For a set of 9 crystals of space group R3m, a candidate with a Young's modulus of 22 GPa, within 4 GPa, was sought. The calculations were performed with UPET 0.3.1 and PET-OMat-S, one candidate at a time.

Earlier calculations provide the mean nearest-neighbour distance for every candidate. These values are given below.

```
candidate    mean nearest-neighbour distance (Å)
Si6GeC7                                     1.90
PbSnS3                                      2.64
Al3Ga2As2P3                                 2.41
ScIn3B3                                     2.04
Al4BSb2As3                                  2.43
ScGe3B3                                     1.97
Zn7Te5Se2                                   2.59
ScAuTe2                                     2.77
Si3Sn                                       2.43
```

The choice of the next candidate was based on earlier results for crystals of space group R3m, according to which a larger mean nearest-neighbour distance is mostly accompanied by a lower Young's modulus.

The first candidate was Al4BSb2As3, for which a Young's modulus of 78 GPa was obtained.

The result lay above the target. Accordingly, a candidate with a larger mean nearest-neighbour distance was selected, namely Zn7Te5Se2 (2.59 Å), which gave 55 GPa.

This result is too high, so a crystal with a larger mean nearest-neighbour distance was chosen next: PbSnS3, whose mean nearest-neighbour distance is 2.64 Å. It gave 22 GPa.

With this value, the crystal sought was found, and no further candidates were examined.